This workflow looks for the pressure that brings the lattice parameter c of MgZnIN (R3m) to 18.36 Å, allowing a deviation of 0.08 Å, and answers the question with PBE calculations in the unnamed plane-wave code. The available settings are 0, 4, 8, 12 and 16 GPa, and runs at any other setting are not possible.

The first run, at 0 GPa, gives 19.63 Å.

The latest result is too high. The next setting is taken from the side indicated by the fact that pressure usually shortens the lattice parameters, so the search proceeds to 8 GPa, where the value is 18.64 Å.

Following a straight line through the previous two runs, the target should lie near 10.3 GPa. The nearest setting that can be used is 12 GPa, and it yields 18.33 Å.

With this, the target of 18.36 Å is met within the tolerance, and no further runs are needed.

For reference, the runs described so far are listed below in the order in which they were performed.

| pressure (GPa) | c (Å) |
|---|---|
| 0 | 19.63 |
| 8 | 18.64 |
| 12 | 18.33 |